## Searching among crystals that contain sulfur for a given density

The task is to find, among 8 crystals that contain sulfur, one whose density is 2.6 g/cm³ within 0.2 g/cm³. Candidates are calculated one by one with revPBE, using VASP. The following table gives the mean atomic mass, known already, for all candidates.

```
candidate     structure  mean atomic mass (u)
PbS             WC type                 119.6
HgS         zinc blende                 116.3
K2S        antifluorite                  36.8
MnS         zinc blende                  43.5
CdS            wurtzite                  72.2
ScS           rock salt                  38.5
PbS           rock salt                 119.6
ZnS         zinc blende                  48.7
```

Earlier results for crystals that contain sulfur show that those with a higher mean atomic mass mostly have a higher density. This trend guides the choice of candidates.

We begin with ZnS, which gives 3.9 g/cm³.

This is too high, so a crystal with a lower mean atomic mass comes next: ScS, with 38.5 u. It gives 3.5 g/cm³.

The result lies above the target. The next candidate therefore has a lower mean atomic mass, namely K2S at 36.8 u, and gives 1.7 g/cm³.

In this case the search yields no crystal that meets the requirement. According to the calculations and the rule that directed the choice of candidates, the mean atomic mass sought lies between 36.8 u and 38.5 u. None of the untried crystals has a value there. The closest of the results, 3.5 g/cm³, was obtained for ScS in the course of three runs.